Among 10 crystals of space group R3, we look for one with a band gap of 0.96 eV, to within 0.10 eV. Each candidate is calculated in turn, with PBEsol in CP2K. The crystal structures had been relaxed beforehand, using PBE. We start from the known mean atomic mass of each candidate:

| candidate | mean atomic mass (u) |
|---|---|
| LiNb2HO6 | 29 |
| LaScBi2O6 | 70 |
| LaFeBi2O6 | 71 |
| LaRuBi2O6 | 75 |
| Mg2GeSnO6 | 34 |
| LiTaNbAgO6 | 48 |
| LaTiBi2O6 | 70 |
| LaYCr2O6 | 43 |
| BaHfFe2O6 | 52 |
| Mg2HfSiO6 | 35 |

Among crystals of space group R3, a higher mean atomic mass mostly goes with a smaller band gap, according to earlier results. That helps us pick the next candidate.

1. The first candidate, LaTiBi2O6, comes out at 0.00 eV.
2. Too low, so we move to a lower mean atomic mass and try BaHfFe2O6 (52 u), which gives 1.02 eV.

Close enough to 0.96 eV. This crystal is the one we were after.